Target: a volume per atom of 11.62 Å³, within 0.70 Å³, among 11 crystals of space group Cm. Candidates are calculated sequentially with MS2 in VASP.

The candidates, with their known values of mean atomic mass, are as follows.

| candidate | mean atomic mass (u) |
|---|---|
| In2SbAs | 106.6 |
| AlGa5P2N4 | 41.1 |
| Ga3SbAsP | 72.8 |
| Cd4TeSeS2 | 90.0 |
| Mg5PbSe3S3 | 55.2 |
| YSc3AlN5 | 32.1 |
| In3PN2 | 67.2 |
| In3SbAsP | 95.4 |
| Al3SbAsP | 51.4 |
| Sc3AlGaN5 | 30.2 |
| Sc3AlInN5 | 34.7 |

The choice of candidate is guided by earlier results for crystals of space group Cm: in these, the mean atomic mass and volume per atom mostly rise together, so a higher mean atomic mass points to a larger volume per atom. For the first candidate, Ga3SbAsP, the result is 23.46 Å³. As the value exceeds the target, a crystal with a lower mean atomic mass is chosen next. This is YSc3AlN5, at 32.1 u, and the result is 11.53 Å³. As this falls within the tolerance, the search ends with this crystal after two runs.